### The biaxial strain in the (001) plane that gives HfO2 (P2_1/c) a chosen density

The density of HfO2 (P2_1/c) should come to 9.84 g/cm³, within 0.01 g/cm³. The biaxial strain in the (001) plane that achieves this is sought with SevenNet-0 in SevenNet. Runs are possible only at -0.75, 0, +0.75 and +1.5 %.

Starting at 0 % yields 10.02 g/cm³. The value so far is too high. Since stretching a crystal usually lowers its density, the next setting is +1.5 %. It gives 9.84 g/cm³. Close enough to 9.84 g/cm³. The search stops after two runs.